Among 12 crystals of space group P3m1, a crystal with an elastic constant C11 of 83.5 GPa is sought, within a tolerance of 4.0 GPa. Each candidate is calculated in turn, with GFN1-xTB in tblite 0.8.0. The candidates and their volume per atom, as obtained in earlier calculations, are as follows.

| candidate | volume per atom (Å³) |
|---|---|
| ZrWSe3S | 20.8 |
| NbW3Se2S6 | 17.2 |
| TaW2MoS8 | 17.1 |
| Ga6As5N | 22.1 |
| Al2GaIn3P6 | 24.0 |
| Ga2InBAs4 | 21.6 |
| Ge3Sn4Pb | 30.5 |
| Al2InP3 | 23.1 |
| Ga3In3AsP5 | 24.4 |
| AlGa2P3 | 22.1 |
| SiGe3Sn2 | 26.4 |
| Al4Ga2As5N | 20.6 |

Earlier results for crystals of space group P3m1 show that those with a larger volume per atom mostly have a lower elastic constant C11. This trend guides the choice of candidates here.

For Al2InP3, the first candidate, the calculation gave 114.0 GPa. The result exceeds the target. The next candidate is therefore SiGe3Sn2, whose volume per atom is larger at 26.4 Å³. Its result was 84.2 GPa. This identifies the crystal in question, and no further candidates were examined.